Among 10 crystals that contain lead, we look for one with a minimum direct gap of 1.79 eV, to within 0.10 eV. Candidates are calculated one after another with PBEsol in Quantum ESPRESSO. Known values of the mean atomic mass for the candidates are listed here.

```json
[
  {"candidate": "Cs2Pb2Br3Cl3", "structure": "P4mm", "mean atomic mass (u)": 102.6},
  {"candidate": "ZnWPb2O6", "structure": "Fm-3m", "mean atomic mass (u)": 76.0},
  {"candidate": "GePbC2", "structure": "P-4m2", "mean atomic mass (u)": 76.0},
  {"candidate": "Pb3Se2S", "structure": "P-3m1", "mean atomic mass (u)": 135.3},
  {"candidate": "CdPb3Se4", "structure": "R-3m", "mean atomic mass (u)": 131.2},
  {"candidate": "BaZrHfPbO6", "structure": "Pmmm", "mean atomic mass (u)": 71.0},
  {"candidate": "NbCoPb", "structure": "half-Heusler", "mean atomic mass (u)": 119.7},
  {"candidate": "PbSO3", "structure": "P2_1/m", "mean atomic mass (u)": 57.5},
  {"candidate": "BaTi2PbO6", "structure": "Fm-3m", "mean atomic mass (u)": 53.6},
  {"candidate": "PbBiClO2", "structure": "Cmcm", "mean atomic mass (u)": 96.7}
]
```

For crystals that contain lead, earlier results link mean atomic mass and minimum direct gap: where the mean atomic mass is higher, the minimum direct gap is mostly smaller. This trend guides the choice.

1. We start with Pb3Se2S and obtain 0.18 eV.
2. The result is too low. With a lower mean atomic mass of 96.7 u, PbBiClO2 is next and gives 1.95 eV.
3. The linear estimate from the last two results places the target near a mean atomic mass of 100.2 u. The closest candidate left is Cs2Pb2Br3Cl3 (102.6 u), which yields 1.75 eV.

Its value matches the target of 1.79 eV within the tolerance, so this is the crystal we were looking for.